Runs at different values of the thickness of a film with (001) faces were performed with HSE06@PBE in GPAW 26.7.0 in order to bring the band gap of ZnO (rock salt) to 2.54 eV, within 0.01 eV. Prior to these calculations, all structures had been relaxed with PBEsol. The settings accessible to the calculations are restricted to 6.4, 10.7, 14.9 and 19.2 Å.

A first run at 14.9 Å gives 2.57 eV.

With the value too high and the direction of change not yet known, a second setting, 10.7 Å, is tried. This gives 2.53 eV.

Since the deviation from 2.54 eV is within the tolerance, this setting was accepted and the search was terminated after two runs.